At which pressure does the mean nearest-neighbour distance of CsNaPb2Br6 (P4/mmm) come to 3.0353 Å, within 0.0060 Å? This is answered with calculations using PBEsol in GPAW. At settings other than 0, 1, 2 and 3 GPa, no runs could be done.

Starting at 0 GPa gives a value of 3.1553 Å.

Up to this point the value was too high. It is known that pressure usually brings the atoms closer together, so the search moved to 2 GPa and obtained 3.0661 Å.

A straight line through the last two runs reaches the target at about 2.7 GPa. The nearest available setting is 3 GPa, which gives 3.0312 Å.

The target is reached at 3 GPa, where the value is 3.0312 Å. The search took three runs.